The task is to find which of 10 films that contain indium has an ionisation energy of 6.2 eV, within 0.1 eV. We calculate the ionisation energy for one candidate at a time with r2SCAN in the unnamed plane-wave code. The geometries come from an earlier relaxation with PBE. Here are the band gaps of the candidates, all from earlier calculations.

```
candidate           crystal structure    film  band gap (eV)
In5AsP4(100)                     Imm2   6.4 Å            0.9
GaInAs2(11-20)                    R3m   4.2 Å            1.8
InAs(110)                 zinc blende   6.5 Å            0.8
GaIn2Sb2As(010)                    Cm   6.7 Å            0.6
GaIn3As4(11-20)                   R3m  10.8 Å            0.9
AlGa2In2As5(11-20)                R3m   8.4 Å            1.4
Al5InN6(10-10)                   P31m  14.4 Å            2.9
Ga5InAs3P3(10-10)                P31m  18.1 Å            1.3
In5As2P3(010)                      Cm   8.6 Å            1.3
InCuSe2(110)                    I-42d   8.3 Å            0.8
```

Among films that contain indium, a larger band gap mostly goes with a higher ionisation energy, according to earlier results. That helps us decide which candidate to try. Our first candidate, InCuSe2(110), gives an ionisation energy of 5.2 eV. We are below the target. The next crystal, Al5InN6(10-10), has a larger band gap (2.9 eV) and gives 6.2 eV. With this result, the crystal we were after has been found.